Find, with r2SCAN+SOC in VASP, the pressure that gives Li2Se (antifluorite) a mean nearest-neighbour distance of 2.479 Å within 0.007 Å. The available settings are 0, 2, 4, 6 and 8 GPa, and no others.

First, at 0 GPa, the result is 2.593 Å. Value too high. Since pressure usually brings the atoms closer together, next: 4 GPa, giving 2.514 Å.

The last two runs, joined by a straight line, point to about 5.8 GPa. At 6 GPa, the closest available, the result is 2.483 Å. This lies within the tolerance. Done after three runs.